The question is which of 14 crystals of space group P3m1 that contain nitrogen has a formation energy equal to -0.6504 eV/atom to within 0.0400 eV/atom. Candidates are calculated one after another with PBE, using SIESTA 5.4.2. Table: volume per atom of each candidate, taken from earlier calculations.

| candidate | volume per atom (Å³) |
|---|---|
| Ga2InB3N6 | 9.5 |
| CdGeN2 | 14.3 |
| Ga2B3SbN6 | 9.7 |
| VMoN2 | 9.4 |
| TiHgSbN | 24.2 |
| ZnSnN2 | 14.3 |
| Al3P2N | 17.4 |
| GaInN2 | 14.1 |
| CrMoN2 | 9.2 |
| NbW3CN3 | 10.6 |
| Al3B3PN5 | 9.4 |
| Ga2AsN | 17.8 |
| Al3AsN2 | 14.1 |
| YScAlN3 | 11.6 |

For crystals of space group P3m1 that contain nitrogen, earlier results indicate that volume per atom and formation energy mostly rise together: a larger volume per atom goes with a higher formation energy. This relation is used to select candidates. The first candidate is CdGeN2. Its formation energy is 0.1781 eV/atom. Since the value exceeds the target, the search moves to a smaller volume per atom. CrMoN2, at 9.2 Å³, gives -0.6190 eV/atom. This crystal is the one sought, and the search ends.